Search among films that contain oxygen for a target electron affinity

This search looked among 12 films that contain oxygen for one with an electron affinity of 4.23 eV, within 0.10 eV, calculating one candidate after another with LAK in VASP. Relaxation of the structures had been done with PBEsol, ahead of the calculations listed here. Values of the band gap from earlier calculations are given below for all candidates.

```
candidate        crystal structure                     film  band gap (eV)
LiNbO3(001)                   C2/c                   19.6 Å           3.02
Al2O3(0001)                   R-3c                    8.7 Å           5.62
BiAsO4(001)                 I4_1/a                    5.8 Å           3.34
ZrHfO4(010)                 P2_1/m                    7.1 Å           4.08
LiGaO2(100)                 Pna2_1                   13.5 Å           2.57
Mg3ZnSn2O6(100)                  –  13 Å, Sn at the surface           2.08
Mg3ZnSnO5(100)                   –   9 Å, Sn at the surface           1.09
CaMnO3(100)                   Pnma                   10.6 Å           0.67
TiO2(001)                        –   12 Å, O at the surface           1.88
MgV2O6(110)                   C2/m                    9.8 Å           2.85
Gd2SO2(0001)                     –   12 Å, S at the surface           2.62
Ta2O5(010)                    Pmmn                   19.5 Å           1.54
```

Earlier results for films that contain oxygen showed that those with a larger band gap mostly had a smaller electron affinity. This guided the choice of candidates.

The first candidate was MgV2O6(110), with an electron affinity of 4.97 eV. Too high, so the search moved to a larger band gap, choosing BiAsO4(001) at 3.34 eV. It gave 4.25 eV. This was the crystal that was sought, and the search stopped after two runs.